At what pressure does the maximum zone-centre phonon frequency without LO shift of NbRu (P4/mmm) come to 161.95 cm⁻¹, within 1.00 cm⁻¹? I answered this with PBEsol calculations in Quantum ESPRESSO. It should be said that runs could only be carried out at 0, 3, 6 and 12 GPa, and no intermediate settings were considered.

Starting at 12 GPa gives a value of 178.42 cm⁻¹.

The first run used the setting at one end of the available range, and the value it gave was too high. This meant that only the settings on one side of it were left to try, so the next run used 3 GPa, which gave 162.45 cm⁻¹. This lies close enough to the target of 161.95 cm⁻¹, and the search was therefore stopped after two runs.